Finding the biaxial strain in the (0001) plane that sets the Poisson's ratio of ZnO (wurtzite)

At which biaxial strain in the (0001) plane does the Poisson's ratio of ZnO (wurtzite) reach 0.366, within 0.001? Calculations with PBEsol in Quantum ESPRESSO answer this. Only the values 0, +1.5, +3 and +4.5 % can be sampled in the calculations.

The first run, at 0 %, gives 0.377. Run one used the outermost setting, and the value came out too high. The remaining settings are all on one side. The search moved to +1.5 %. This run gave 0.366. The value is within the tolerance. No further runs are needed. The search took two runs.